**Adjusting the volume per atom of CuI (zinc blende) by varying the biaxial strain in the (111) plane**

In this example we ask at which biaxial strain in the (111) plane the volume per atom of CuI (zinc blende) reaches 27.782 Å³, within 0.060 Å³. We answer the question with calculations using PET-MAD-S 1.6 in UPET. The calculations can be carried out only at the following settings: -2, -1, 0, +1 and +2 %.

Our starting point is 0 %, which gives 27.148 Å³. Our result is too low, and we use what is known to decide the next step. As stretching a crystal usually gives it more volume, the appropriate setting is +2 %. With it we obtain 27.823 Å³.

The result meets the target of 27.782 Å³ within the tolerance, and no further runs are needed. Interpolating between the calculated points, we expect exactly 27.782 Å³ at about +1.88 %.